Solution sheet: thickness of a film with (010) faces and the minimum direct gap of MgZn2O3 (Imm2)

Goal: the thickness of a film with (010) faces where MgZn2O3 (Imm2)'s minimum direct gap comes to 2.60 eV, within 0.03 eV. Calculations are done with r2SCAN in VASP 6.6.1. The choice of setting is limited to 4.8, 9.7, 14.5 and 19.4 Å.

The calculation at 9.7 Å comes first. It gives 2.29 eV.

This is too low. One run does not show which way to go. So a second run is made at 19.4 Å. It gives 2.08 eV.

The last step made things worse. So the next setting is 4.8 Å, on the opposite side. There we get 2.60 eV.

This is within the tolerance of the target value. We stop here after three runs.